We look for the biaxial strain in the (001) plane that brings the mean nearest-neighbour distance of Pd8Mo (I4/mmm) to 2.7192 Å. A deviation of 0.0020 Å is allowed. The method is r2SCAN, in the unnamed code. The choice of setting is limited to -1.5, -0.75, 0, +0.75 and +1.5 %.

At -0.75 %, the first run gives 2.6789 Å. The current value is too low. Physics tells us that stretching a crystal usually moves its atoms apart. This points to 0 %, which gives 2.6974 Å. From the last two runs, a straight line puts the target at about +0.88 %. The nearest setting is +0.75 %. There we get 2.7142 Å. The last step went the right way, but not far enough. The next run is at +1.5 %, further on. It gives 2.7204 Å. This is within the tolerance of the target value. We stop here after four runs.

Here are all the runs, in the order in which they were made.

| strain (%) | mean nearest-neighbour distance (Å) |
|---|---|
| -0.75 | 2.6789 |
| 0 | 2.6974 |
| 0.75 | 2.7142 |
| 1.5 | 2.7204 |